Among 10 crystals that contain gallium, we search for one whose shear modulus is 71.4 GPa within 3.0 GPa. The candidates are calculated one by one with MACE-MPA-0, using MACE.

The candidates and their mean nearest-neighbour distance, as known from earlier calculations, are these:

| candidate | mean nearest-neighbour distance (Å) |
|---|---|
| AlGa3SbAs2P (Cm) | 2.4506 |
| Ga3SbPN (Cm) | 2.1733 |
| MgAl3GaCuO8 (R3m) | 1.9455 |
| NbGaO4 (I-4m2) | 1.9972 |
| HoGa3Cd2Co (P-4m2) | 2.7117 |
| Al2Ga3InN6 (Cm) | 1.9415 |
| AlGaIn2SbAs3 (R3m) | 2.5598 |
| GaIn5Sb2As4 (Pm) | 2.6478 |
| YSc4GaN6 (P2/m) | 2.2429 |
| GaInAsN (Pc) | 2.1693 |

In crystals that contain gallium, as earlier results show, the shear modulus mostly decreases as the mean nearest-neighbour distance becomes larger. This served as our guide in the search.

First we calculate GaIn5Sb2As4 and obtain 19.6 GPa. The last result falls short, so we go to GaInAsN, where the mean nearest-neighbour distance is smaller (2.1693 Å). The calculation gives 26.4 GPa. The result is below the target. We therefore pick MgAl3GaCuO8, whose mean nearest-neighbour distance is smaller at 1.9455 Å, and obtain 79.3 GPa. A linear estimate from the last two results gives a mean nearest-neighbour distance of about 1.9789 Å. The closest remaining candidate is NbGaO4, at 1.9972 Å. It gives 46.6 GPa. The search is stopped at this point. Taken together, the results and the search rule place the mean nearest-neighbour distance of the wanted crystal between 1.9455 Å and 1.9972 Å, with 71.4 GPa as the aim. No untried candidate has a mean nearest-neighbour distance inside that interval. The nearest value we obtained was 79.3 GPa, for MgAl3GaCuO8.